Finding the pressure that gives Cs2Ge2Br3Cl3 (Cm) the wanted minimum direct gap

Here's a search for the pressure at which Cs2Ge2Br3Cl3 (Cm) has a minimum direct gap of 0.724 eV (tolerance 0.030 eV). All runs are r2SCAN+D3(BJ), done in GPAW. The atomic positions and cells were relaxed with PBEsol first, and the calculations here were run on those structures. Keep in mind that runs are only possible at 0, 0.5, 1 and 2 GPa, so the answer has to be one of those settings.

First run: 0 GPa, giving 0.968 eV. Since the first run used an extreme setting and its value was too high, the search can only move one way from there. The next run, with 1 GPa, gave 0.652 eV. The target lies between the results at 0 GPa and 1 GPa, so the next run is at 0.5 GPa, in between. It gives 0.802 eV. The target of 0.724 eV falls between the results for 0.5 GPa and 1 GPa, two neighbouring settings, yet neither one is close enough. 1 GPa comes nearest at 0.652 eV. Interpolating linearly between them puts the target at roughly 0.76 GPa.

The table below gathers every run from the steps above, in chronological order.

<table>
<tr><th>pressure (GPa)</th><th>minimum direct gap (eV)</th></tr>
<tr><td>0</td><td>0.968</td></tr>
<tr><td>1</td><td>0.652</td></tr>
<tr><td>0.5</td><td>0.802</td></tr>
</table>